Target: a volume per atom of 15.16 Å³, within 0.10 Å³, among 8 crystals of space group Ccc2. Candidates are run one by one with PBE+U in VASP 6.6.1. Already available for all candidates is the mean atomic mass:

| candidate | mean atomic mass (u) |
|---|---|
| SrNiCO4 | 32 |
| MgMnBO4 | 22 |
| MgCoBO4 | 23 |
| SrVBO4 | 30 |
| MnAlBO4 | 22 |
| FeHgBO4 | 47 |
| CaMnCO4 | 24 |
| SrNiBO4 | 32 |

The choice is guided by earlier results for crystals of space group Ccc2: where the mean atomic mass is higher, the volume per atom is mostly larger as well.

First: MgMnBO4, with a volume per atom of 12.20 Å³. Below the target. A higher mean atomic mass is tried with SrNiCO4 (32 u), which gives 15.06 Å³. This crystal is the one looked for, found after two runs.